For BaNiSeO (Cmcm), the strain along [100] under uniaxial stress is varied until the uniaxial stress reaches 0.42 GPa, within 0.07 GPa. Each value comes from PBE in VASP 6.6.1. Runs are restricted to -1, -0.5, +0.5 and +1 %, and no other settings can be requested.

The first run, at -1 %, gives -0.70 GPa. More stretching needs more tensile stress. With the value so far too low, the search continues at +0.5 %, which yields 0.37 GPa. With this result inside the tolerance, the search is complete.